The aim is to find the strain along [0001] under uniaxial stress that gives ScAl2N3 (P3m1) an effective electron mass of 1.232 mₑ, to within 0.020 mₑ. Runs with PBE+D2 in ABINIT settle the question. All calculations start from structures that had already been relaxed with PBEsol. Runs are available only at the following settings: 0, +1, +2 and +3 %.

Starting at 0 %, the calculation gives 1.088 mₑ. Since the first value, taken at one end of the available settings, was too low, the remaining candidates all lie on a single side. Next comes +2 %, and it gives 1.277 mₑ.

The target sits between what 0 % and +2 % give, so the run at +1 % comes next and yields 1.176 mₑ. No setting meets the tolerance. The target of 1.232 mₑ lies between the results for +1 % and +2 %, but neither is close enough. The closest is +2 %, with 1.277 mₑ. A straight line between the two results reaches 1.232 mₑ at about +1.6 %.